The aim is to find the biaxial strain in the (0001) plane at which the volume per atom of HfSiGe2O8 (P3) equals 19.488 Å³ to within 0.060 Å³. Calculations were performed with PBE in VASP 6.6.1. Calculations are available only at -1.2, 0, +1.2 and +2.4 %.

A first run was made at 0 %. It gives 19.921 Å³.

The result is too high. The side of the next step is fixed by the fact that stretching a crystal usually gives it more volume, and the run at −1.2 % gave 19.517 Å³. This is within the tolerance, and the search ends after two runs.